Searching crystals of space group Cm for a wanted band gap

We search 11 crystals of space group Cm for a band gap of 0.8 eV, within 0.1 eV, using r2SCAN+rVV10 calculations in VASP, one candidate after another. The crystal structures were relaxed beforehand with PBEsol, a different method from the one used for these values.

The mean atomic mass of each candidate is already known and is listed below:

| candidate | mean atomic mass (u) |
|---|---|
| CsAuBr2Cl | 105 |
| Hf2TiVO8 | 49 |
| Ga3InAs4 | 78 |
| B2PN | 17 |
| ScAl2GaN4 | 28 |
| Ga5BiSb4 | 104 |
| Al3Ga2InP6 | 43 |
| GaInB2N4 | 33 |
| In5BiSb4 | 127 |
| Ge4TeSe2S | 76 |
| Tl5BiSb4 | 172 |

In earlier results for crystals of space group Cm, crystals with a higher mean atomic mass mostly show a smaller band gap. That is the rule used here to select candidates.

1. First, CsAuBr2Cl is calculated, giving 0.3 eV.
2. Since the result is too low, we pick a crystal with a lower mean atomic mass, namely Ga3InAs4 (78 u), and get 0.4 eV.
3. The result is too low, so the search moves to a lower mean atomic mass. For Hf2TiVO8, with 49 u, the value is 1.0 eV.
4. That is too high, so the next candidate should have a higher mean atomic mass: Ge4TeSe2S, with 76 u. It gives 0.4 eV.

Here the search comes to an end without finding a suitable crystal. Based on the results and on the rule used to choose candidates, a mean atomic mass between 49 u and 76 u would be needed, but none of the untried candidates has one. For reference, the closest result was for Hf2TiVO8, at 1.0 eV.